This page records a search among 9 crystals of four elements for an effective electron mass of 0.366 mₑ (tolerance 0.030 mₑ). Each candidate was calculated individually with PW91 as implemented in SIESTA 5.4.2. The geometries were taken from an earlier relaxation performed with PBE. The band gap of each candidate is known from earlier calculations and is listed in the table below.

```
candidate	structure	band gap (eV)
BaHfAl2O6	Imm2	3.9
YScInN3	Imm2	1.1
SrHfAl2O6	Imm2	4.1
KLuTeSe	Pmm2	1.8
CaHfAl2O6	Imm2	4.1
Ba3Zr2HfO9	P-3m1	3.2
CaZr2SnO6	P4/mmm	2.6
Ca2TiSiO6	P4/mmm	2.2
AlGa5In2N8	P3m1	0.6
```

For crystals of four elements, earlier results indicate that the effective electron mass is mostly larger where the band gap is larger. The choice of candidates follows this tendency.

For Ca2TiSiO6, the first candidate, the calculated effective electron mass is 0.981 mₑ. To lower the result, a candidate with a smaller band gap is needed. AlGa5In2N8, at 0.6 eV, gives 0.124 mₑ. Linear estimate from the last two results: a band gap of about 1.1 eV. The closest remaining candidate is YScInN3, at 1.1 eV. It gives 0.386 mₑ. The result falls within the tolerance, so this crystal is the one that was looked for, and the search ends after three runs.